At which biaxial strain in the (0001) plane does the effective hole mass of Sr3VMnO8 (R3m) reach 3.42 mₑ, within 0.02 mₑ? Calculations with LDA+U in SIESTA answer this. The structures were relaxed beforehand with PBEsol. The choice is limited to 0, +1, +2 and +3 %, since runs are possible only there.

Starting at 0 %, the value is 3.18 mₑ. Too low at the end of the range: the first run leaves only one side to search. Running +2 % next gives 3.42 mₑ. That is close enough to 3.42 mₑ. The search needed two runs in all.